The task is to find, among 9 crystals of four elements, one with a shear modulus of 64.67 GPa ± 2.00 GPa. Candidates are calculated one after another with SevenNet-l3i5 in SevenNet. The volume per atom of each candidate is known from earlier calculations and is listed in the table below.

```
candidate           volume per atom (Å³)
NaYGe2O6 (P4/mmm)                  10.76
TaVWC3 (P3m1)                      10.26
Ti3NbAl2C2 (P-3m1)                 14.19
Zr2HfSnO8 (P-1)                    13.01
HfNbPb2O6 (I4/m)                   14.03
SrCaNb2O6 (Imm2)                   13.19
Y2Sc3GaN6 (P3m1)                   12.32
BaTaNO2 (P4mm)                     14.47
Hf2TiNbO8 (Cmm2)                   12.16
```

For crystals of four elements, earlier results suggest that the volume per atom and the shear modulus mostly move in opposite directions. Candidates with a larger volume per atom are therefore expected to have a lower shear modulus. Starting with NaYGe2O6, the calculated shear modulus is 101.29 GPa. The result lies above the target, which points to a larger volume per atom. The next candidate is SrCaNb2O6, with 13.19 Å³, and it gives 52.63 GPa. From the last two points, a straight line suggests a volume per atom of about 12.59 Å³. Among those left, Y2Sc3GaN6 is closest at 12.32 Å³. Its result is 99.07 GPa. Assuming a linear relation through the last two results, the target corresponds to a volume per atom of about 12.96 Å³. The remaining candidate closest to this is Zr2HfSnO8, with a volume per atom of 13.01 Å³, and it yields 85.21 GPa. The search is concluded at this step. Given the rule that guided it and the values obtained, the volume per atom sought lies between 13.01 Å³ and 13.19 Å³. Among the candidates that have not been tried, there is none in this range. For comparison, the closest result was that of SrCaNb2O6, at 52.63 GPa, after four runs in total.